Which share of Cl replaced by Br gives SrHCl (P4/nmm) an entropy at 298 K of 26.9 J/(K·mol of atoms)? A deviation of up to 0.2 J/(K·mol of atoms) is accepted. The entropy at 298 K is calculated with PBEsol in VASP. Runs are possible only at 0, 25, 50, 75 and 100 %.

The first run, at 75 %, gives 28.9 J/(K·mol of atoms).

The result lies above the target. Which way to move is not yet clear, so a second run follows at 50 %. It gives 28.0 J/(K·mol of atoms).

A linear estimate from the last two points gives about 19 %. We run the closest available setting, 25 %, and get 26.9 J/(K·mol of atoms).

This meets the target, 26.9 J/(K·mol of atoms), within the tolerance. The search took three runs.